## Looking through crystals that contain caesium for a suitable band gap

Using Quantum ESPRESSO 7.5 with HSE06, the band gap is calculated for one candidate at a time, to find which of 11 crystals that contain caesium has a value of 5.268 eV, within 0.300 eV. The crystal structures used here had been relaxed beforehand with a different method, PBEsol. Before the search starts, the mean atomic mass of each candidate is known. The values are given below.

```
candidate         structure  mean atomic mass (u)
Cs2HfCl6              Fm-3m                    73
CsCl              CsCl type                    84
CsRbZrF6               P3m1                    47
Cs2BrCl              P4/mmm                    95
CsRbCl2              P4/mmm                    72
Cs2O                 rutile                    94
CsCl               P6_3/mmc                    84
CsRbZrF6              P-3m1                    47
CsCdF3     cubic perovskite                    60
Cs2PtF6               Fm-3m                    64
CsI3                   Pnma                   128
```

Earlier results for crystals that contain caesium show that those with a higher mean atomic mass mostly have a lower value of the band gap. This was used to guide the choice of candidates.

The first candidate is Cs2PtF6, and its band gap comes out as 4.902 eV.

Since the result is below the target, a crystal with a lower mean atomic mass is chosen next. This is CsCdF3, whose mean atomic mass is 60 u, and it gives 5.162 eV.

The result is within the tolerance, which means this crystal is the answer, found after two runs.